# Finding a match in electronic permittivity among crystals that contain sulfur

I wanted one of 8 crystals that contain sulfur with an electronic permittivity of 3.643, within 0.030. The candidates were calculated one by one with r2SCAN+D4 in the unnamed code. For each candidate, the band gap is already available from earlier calculations:

```
candidate,band gap (eV)
ZnS (P6_3mc),2.79
ZnCd2S3 (Imm2),1.80
Al4TeSe2S (P3m1),1.07
AlGaTeS2 (Cc),2.41
Be2InCuS4 (I-42m),2.11
Zn4SeS3 (P3m1),2.18
Be4SO3 (P-43m),3.35
Zn2AlAgS4 (I-42m),2.47
```

For crystals that contain sulfur, earlier results suggest that those with a larger band gap mostly have a lower electronic permittivity. That helps narrow down which candidate to try. ZnS comes first, at 5.413. That's above the target. Next is Be4SO3, whose band gap is larger at 3.35 eV, and it gives 3.659. This one meets the target of 3.643, so the search ends here after two runs.